This search looks for the pressure that gives Ni3S4 (Fd-3m) a volume per atom of 13.6 Å³, with a tolerance of 0.1 Å³. All runs use r2SCAN in VASP. Runs are available only at 0, 4, 8 and 12 GPa.

The run at 0 GPa comes first and gives 14.8 Å³. It is known that pressure lowers the volume per atom. The value so far being too high, 8 GPa was chosen next and gave 14.0 Å³. By a straight line through the two latest values, the target lies at about 12.0 GPa. At 12 GPa, the nearest setting, the result is 13.7 Å³. This lies within the tolerance of the target, so the search ends.